Crystals that contain manganese screened for a target volume per atom

Among 10 crystals that contain manganese, one with a volume per atom of 12.2 Å³ to within 0.2 Å³ was sought. Candidates were calculated one at a time with PET-OMat-S in UPET. The table that follows gives the mean atomic mass of each candidate, known in advance.

| candidate | mean atomic mass (u) |
|---|---|
| Mn2NiSi (I-4m2) | 49 |
| TiMnRh2 (Heusler) | 77 |
| MnZnW (Ama2) | 101 |
| MnPtTe2 (P-3m1) | 126 |
| MnFeCoNi (Pmmn) | 57 |
| MnFeNiPt5 (Immm) | 143 |
| MnRh (CsCl type) | 79 |
| Cs2NaMnF6 (Fm-3m) | 46 |
| Mn3Ga (P6_3/mmc) | 59 |
| MnCoNi2B2 (Cm) | 42 |

The choice of candidates was guided by earlier results for crystals that contain manganese, in which those with a higher mean atomic mass mostly show a larger volume per atom.

The first candidate is MnFeCoNi, with a calculated volume per atom of 11.5 Å³. Since the value falls short, a candidate with a higher mean atomic mass comes next. That is Mn3Ga (59 u), which gives 12.1 Å³. The search thus ends with this crystal, which meets the target within the tolerance.